The task is to determine the thickness of a film with (010) faces at which the density of states near the Fermi level of MoP2 (Cmc2_1) reaches 0.242 states/eV per atom, within 0.007 states/eV per atom. This is addressed by calculations with vdW-DF2 in SIESTA 5.4.2. All crystal structures had been relaxed with r2SCAN before the present calculations were made. Only the following settings can be evaluated: 5.6, 11.1, 16.7 and 22.3 Å.

The starting point is 22.3 Å. The result there is 0.222 states/eV per atom.
With the first run at the limit of the range giving too low a value, the remaining settings all lie on one side of it. Of these, 16.7 Å is taken next. The result is 0.244 states/eV per atom.
The result is close enough to the target, and the search stops after two runs.